The aim was to find the thickness of a film with (010) faces at which the density of states near the Fermi level of NbW (Cmmm) came to 1.030 states/eV per atom, within 0.020 states/eV per atom. The runs used WC in FLEUR. All crystal structures had been relaxed beforehand using r2SCAN. Only a fixed set of settings was available for the simulations: 4.5, 6.8, 9.1 and 11.3 Å.

The search began at 9.1 Å, which gave 0.866 states/eV per atom. That was too low, and a single run could not show which way to go, so a second run followed at 6.8 Å. It gave 1.021 states/eV per atom. With that, the target of 1.030 states/eV per atom was met, and the search stopped.